Which pressure gives the wanted Grüneisen parameter for NbP (I4_1md)

Target: a Grüneisen parameter of 1.66 for NbP (I4_1md), within 0.01. I vary the pressure and calculate with PET-OMAD-S, using UPET. My choice is limited to 0, 3, 6 and 12 GPa.

At 0 GPa the result is 1.56. I started at one end of the available settings and the value was too low. Every remaining setting lies on one side. With 3 GPa the value is 1.60. A linear estimate gives about 7.5 GPa. I take 6 GPa, the nearest setting, and get 1.64. Right way, too small a step. I try 12 GPa, which gives 1.66. This is close enough to 1.66. The search ends after four runs.

The table lists every run so far, in the order of execution.

| pressure (GPa) | Grüneisen parameter at 300 K |
|---|---|
| 0 | 1.56 |
| 3 | 1.60 |
| 6 | 1.64 |
| 12 | 1.66 |